**Adjusting pressure to reach a target mean nearest-neighbour distance in K6Si2O7 (P2_1/c)**

The question is: what pressure brings the mean nearest-neighbour distance of K6Si2O7 (P2_1/c) to 2.041 Å, to within 0.006 Å? The calculations use PBE in VASP 6.6.1. Runs can be done at 0, 4, 8 and 16 GPa, and at no other setting.

The first setting tried is 0 GPa, which gives 2.084 Å.

At this point the result is too high. It is known that pressure usually brings the atoms closer together. Applying this, the next setting is 4 GPa, and the run gives 2.041 Å.

The result meets the target of 2.041 Å within the tolerance. The search stops here.